### Worked example: which of the crystals that contain titanium has the wanted minimum direct gap

Our target is a minimum direct gap of 1.98 eV, with a tolerance of 0.08 eV. The candidates are 13 crystals that contain titanium. We compute their minimum direct gaps one by one with r2SCAN in GPAW.

Earlier calculations provide one number per candidate, the mean nearest-neighbour distance. The table shows them.

| candidate | structure | mean nearest-neighbour distance (Å) |
|---|---|---|
| TiO2 | Fd-3m | 1.809 |
| TiGeO3 | cubic perovskite | 2.089 |
| NaTi2BiO6 | P4/mmm | 2.081 |
| TiSi5C6 | P3m1 | 1.902 |
| TiO2 | P3_221 | 1.810 |
| TiGeO4 | I-4m2 | 1.897 |
| ZrHfTiO6 | Imm2 | 2.123 |
| TiGe2SnO6 | Fm-3m | 2.105 |
| HfTiPb2O6 | Fm-3m | 2.152 |
| ZrHfTi2O8 | C222 | 1.985 |
| BaSrTi2O6 | P4mm | 2.083 |
| ZrHf2TiO8 | I-42m | 1.978 |
| KBaTiNbO6 | F-43m | 2.162 |

Earlier results for crystals that contain titanium show a trend. Those with a larger mean nearest-neighbour distance mostly have a smaller minimum direct gap. We use this to guide the choice. We start with NaTi2BiO6. The calculation gives 2.76 eV. This is too high. So we choose a crystal with a larger mean nearest-neighbour distance: HfTiPb2O6, with 2.152 Å. It gives 2.94 eV. For HfTiPb2O6, the value went the wrong way. So the mean nearest-neighbour distance does not fully determine the outcome. The search goes on. We are above the target. We therefore move to a larger mean nearest-neighbour distance. The candidate KBaTiNbO6 has 2.162 Å and gives 2.03 eV. This is within the tolerance. So this crystal is the one we were looking for.